**Finding the pressure that gives Ti2SiGe (Pmmm) a chosen Fermi velocity**

Our task is to find the pressure for which the Fermi velocity of Ti2SiGe (Pmmm) comes to 4.116 ×10⁵ m/s, allowing a deviation of 0.030 ×10⁵ m/s. The calculations are done with PBEsol in VASP. Runs were not possible at arbitrary settings. We could use 0, 5, 10 and 20 GPa and no others.

We begin at 0 GPa and obtain 3.938 ×10⁵ m/s. With the starting setting at one extreme and its result too low, the remaining options all lay in one direction. Following that direction, 5 GPa was run next and gave 3.998 ×10⁵ m/s.

Assuming the result changes linearly through the last two runs, the target lies at about 14.8 GPa. Using the nearest possible setting, 10 GPa, we obtain 4.117 ×10⁵ m/s. This meets the target within the tolerance, and the search stops here. All together, three runs were made.